### Locating the biaxial strain in the (001) plane at which Ba2InSbSe5 (Cmc2_1) reaches a target density

Ba2InSbSe5 (Cmc2_1): the biaxial strain in the (001) plane is sought at which the density equals 5.985 g/cm³ within 0.020 g/cm³. Runs use LDA in VASP 6.6.1. Runs are available only at -3, -1.5, 0, +1.5 and +3 %.

At 0 % the result is 5.852 g/cm³. Stretching a crystal usually lowers its density. With the value too low, the next run uses -1.5 % and gives 5.928 g/cm³. The last two runs, joined by a straight line, put the target near -2.6 %. The run at -3 %, the closest setting available, gives 5.998 g/cm³. The target was 5.985 g/cm³. This result is within tolerance, and the search stops here.